## How to tune the density of ScGa3N4 (Pm-3m) through the biaxial strain in the (110) plane

Our goal is a density of 6.08 g/cm³ for ScGa3N4 (Pm-3m), within 0.01 g/cm³, and the setting we can change is the biaxial strain in the (110) plane. We find it by running SevenNet-l3i5 calculations in SevenNet. Before we look for an answer, keep in mind that calculations can only be run at a fixed set of settings, namely 0, +0.5, +1 and +1.5 %.

To start, we run the calculation at 0 %. It gives 6.20 g/cm³. At this point the result is too high. Here a basic fact helps us: stretching a crystal usually lowers its density. Following it, we choose +0.5 % for the next run and obtain 6.16 g/cm³. A linear estimate from the last two runs puts the target at about +1.50 %. The nearest setting we can use is +1.5 %, which gives 6.08 g/cm³. This is close enough to the target of 6.08 g/cm³, so the search ends after three runs.